The target was a defect formation energy of 0.80 eV, within 0.20 eV, among 10 point defects in crystals that contain hafnium. Calculations used SevenNet-0 in SevenNet, one candidate at a time. Values of outward shift of the neighbours for all candidates were available from earlier calculations and are tabulated below.

```
candidate    crystal structure                                                                  defect  mean outward shift of neighbours (Å)
Hf2Si2PI                  P4mm                                             I vacancy, cell of 23 atoms                                 0.009
Zr3HfTi2N6                  Cm               N vacancy (next to 2 Hf, 2 Ti and 2 Zr), cell of 35 atoms                                 0.021
ZrHfTi2Si8                  Pm                              Si vacancy (site 8 of 8), cell of 23 atoms                                 0.016
ZrHfO4                   P-4m2  Zr vacancy, −0.75% biaxial strain in the (001) plane, cell of 23 atoms                                 0.091
Hf3Ti3N4O6                Amm2                              O vacancy (next to 4 Ti), cell of 47 atoms                                 0.191
Zr3Hf2CN4                  R3m                               N vacancy (site 2 of 4), cell of 29 atoms                                 0.044
Hf4Ni4Si3Pb              P-43m                       Ni-on-Hf antisite (site 2 of 2), cell of 24 atoms                                -0.053
Zr2HfTi3N6                  Cm                              Zr vacancy (site 2 of 2), cell of 35 atoms                                 0.062
Hf2AlN                P6_3/mmc                                      N-on-Al antisite, cell of 32 atoms                                -0.031
Hf3TiC3N                   R3m                              Hf vacancy (site 1 of 3), cell of 31 atoms                                 0.075
```

The search drew on earlier results for point defects in crystals that contain hafnium, in which a larger outward shift of the neighbours mostly coincided with a higher defect formation energy. First, the I vacancy in Hf2Si2PI was calculated. Its defect formation energy came out as 2.57 eV. Too high. A smaller outward shift of the neighbours was sought, and the N-on-Al antisite in Hf2AlN, at -0.031 Å, gave 0.76 eV. This crystal met the target, so the search stopped here.